The search seeks, among 11 crystals that contain magnesium, one with a band gap of 2.9 eV to within 0.1 eV, calculating each candidate in turn with PBE in CP2K.

From earlier calculations, the candidates have the following formation energies.

| candidate | formation energy (eV/atom) |
|---|---|
| Mg2ZrTiS6 (R3) | -1.3828 |
| Mg2ZrSiO6 (R3) | -2.8170 |
| MgTi2PbO6 (I4mm) | -2.5168 |
| Mg2ZnO3 (P-3m1) | -2.1611 |
| CaMg2Bi2 (P-3m1) | -0.5508 |
| MgZnAl4S8 (F-43m) | -1.1266 |
| MgPb2SeS2 (I4/mmm) | -0.7522 |
| MgTaZnRe (F-43m) | 0.1893 |
| MgSi2SnO7 (C2) | -2.3600 |
| MgPbSe2 (R-3m) | -0.8518 |
| MgSnC2N4 (C2/m) | -0.2038 |

The choice is guided by earlier results for crystals that contain magnesium, in which the band gap is mostly smaller where the formation energy is higher. The first calculation, of MgPb2SeS2, yields 1.0 eV. Since the value is too low, Mg2ZnO3 follows, with its lower formation energy of -2.1611 eV/atom. The result is 2.6 eV. A straight line through the last two results puts the target at a formation energy of about -2.4253 eV/atom. Of those left, MgSi2SnO7 comes nearest (-2.3600 eV/atom) and gives 3.0 eV. This meets the target of 2.9 eV within the tolerance, so the crystal is the one looked for.